# Finding the pressure at which RuWCN (P-6m2) reaches a target volume per atom

We sought the pressure at which the volume per atom of RuWCN (P-6m2) reaches 9.937 Å³, within 0.020 Å³, using PBEsol calculations in VASP. Only the settings 0, 3, 6, 9 and 12 GPa are accessible in the present set of runs.

The first run, at 0 GPa, gives 10.013 Å³. At this stage the result was too high. It is known that pressure lowers the volume per atom, so 3 GPa was chosen next, giving 9.929 Å³. Since this result is within the tolerance, no further runs were needed. In total, the search took two runs.